At what biaxial strain in the (0001) plane does the minimum direct gap of W2Mo2Se7S (P3m1) equal 1.235 eV to within 0.008 eV? This is determined by PBE+D3(BJ) calculations in GPAW. Calculations are available only at the following settings: -1.5, -1, -0.5 and 0 %.

The search begins at −1 %, where the value obtained is 1.340 eV. Too high. With one point the direction is undetermined, so the next run is at 0 %: 1.233 eV.

With this result the target of 1.235 eV is reached within the tolerance, and the search stops. Exact 1.235 eV: about −0.019 %, by interpolation between runs.